### Finding the strain along [001] under uniaxial stress that gives TiIr3O8 (Cmmm) a chosen transverse strain

This section looks for the strain along [001] under uniaxial stress that gives TiIr3O8 (Cmmm) a transverse strain of -0.75 %, allowing a tolerance of 0.08 %. The calculations were carried out with PBE in CP2K. For this part of the report, the only settings that could be modelled were -2, -1, +1 and +2 %.

A first run was made at -1 %, and the result is 0.38 %.

It is known that a crystal that is stretched in one direction usually shrinks across it. As the result up to this point was too high, this pointed towards +1 %, which gave -0.37 %.

A linear estimate from the last two runs puts the target at roughly +2.0 %, so the next run was at +2 %, the closest setting available. It gives -0.72 %.

Since this is within the tolerance, the search stopped at this point, having taken three runs.